The question here is at which biaxial strain in the (110) plane the mean nearest-neighbour distance of CdGeP2 (I-42d) reaches 2.4018 Å, within 0.0007 Å. We answer it with calculations using HSE06 in VASP 6.6.1. Keep in mind that runs exist for 0, +0.8, +1.6 and +2.4 % only.

The search begins with a run at 0 %. The result is 2.3929 Å. The value so far is too low. Since stretching a crystal usually moves its atoms apart, the next run moves to +1.6 %, which gives 2.4022 Å. With this result the target of 2.4018 Å is met, and the search ends.